The question is which strain along [11-20] under uniaxial stress brings the volume per atom of BiSbTe3 (R3m) to 32.24 Å³, within 0.04 Å³. It is answered with PBE+D3(BJ) in VASP 6.6.1. The data set covers -4.5, -3, -1.5 and 0 % and no other settings.

Run 1 is at 0 %. The result is 32.53 Å³. So far the result is too high. We know that stretching a crystal usually gives it more volume. This points to −3 %, which gives 32.17 Å³. The results at −3 % and 0 % bracket the target. We run at −1.5 %, which lies between them, and get 32.36 Å³. There is no setting within the tolerance. The target, 32.24 Å³, lies between the results for −3 % and −1.5 %. No other setting falls between these two. Of the two, −3 % is closer, with 32.17 Å³. A linear estimate for the target is about −2.4 %.